Using PET-OMat-S in UPET, I searched for the strain along [001] under uniaxial stress at which Ni4SiGe3 (Pmn2_1) has a volume per atom of 13.18 Å³, to within 0.01 Å³. The available runs cover -3, -1.5, 0, +1.5 and +3 % and nothing in between.

Starting at +1.5 %, I obtain 13.33 Å³. At this point the value was too high, and it is known that stretching a crystal usually gives it more volume. Following that, I tried -1.5 %, which gave 13.21 Å³. Since the last step fell short, I continue to -3 % and get 13.16 Å³. I found no setting that works. -3 % and -1.5 % are neighbouring settings, and the target of 13.18 Å³ lies between their results, but neither result is within the tolerance. The closer one is -3 %, at 13.16 Å³. A straight line between the two results reaches the target at about -2.4 %.